Screening silicon interstitials in crystals that contain germanium for a target defect formation energy

Which of 11 silicon interstitials in crystals that contain germanium has a defect formation energy of 3.983 eV, within 0.030 eV? The defect formation energy is calculated with PET-MAD-S 1.6 in UPET 0.3.1 for one candidate at a time. Earlier calculations give the following values of maximum shift of a host atom for the candidates.

| candidate | crystal structure | defect | max. shift of a host atom (Å) |
|---|---|---|---|
| SiGeO4 | C222_1 | Si interstitial, cell of 25 atoms | 0.87 |
| Pt4Si3Ge | Pmc2_1 | Si interstitial, cell of 33 atoms | 1.75 |
| SiGe5 | Imm2 | Si interstitial, −0.75% biaxial strain in the (001) plane, cell of 55 atoms | 0.10 |
| Si2GeSn | R3m | Si interstitial, cell of 29 atoms | 0.75 |
| Si4GeC3 | P-43m | Si interstitial, cell of 65 atoms | 1.87 |
| Si3Ge4Sn | P3m1 | Si interstitial, cell of 33 atoms | 1.94 |
| SiGe | Cm | Si interstitial, cell of 37 atoms | 0.17 |
| SiGe2Sn | P-4m2 | Si interstitial, cell of 33 atoms | 0.13 |
| Si3Ge5 | Pmm2 | Si interstitial, cell of 33 atoms | 0.08 |
| Si5GeSn2 | P-42m | Si interstitial, cell of 33 atoms | 0.09 |
| Si4Ge | Imm2 | Si interstitial, cell of 31 atoms | 0.08 |

For silicon interstitials in crystals that contain germanium, earlier results indicate that defect formation energies mostly fall as maximum shifts of a host atom rise. Candidates are chosen accordingly.

The first candidate is the Si interstitial in Si2GeSn, with a defect formation energy of 3.186 eV.

The value is too low. The Si interstitial in Si4Ge, with a smaller maximum shift of a host atom of 0.08 Å, comes next and gives 3.972 eV.

This crystal satisfies the search for 3.983 eV. Total: two runs.